So, for Ge9Sn (Imm2): which pressure brings its lattice parameter b to 20.331 Å, to within 0.020 Å? We'll work it out with GFN1-xTB, using tblite 0.8.0. The runs are limited to 0, 2, 4 and 6 GPa, with nothing in between.

Starting at 0 GPa, we get 20.668 Å.

We know that pressure usually shortens the lattice parameters. With the current value too high, the sensible next step is 4 GPa, and that gives 20.336 Å.

That lands inside the tolerance around the target of 20.331 Å, so we stop.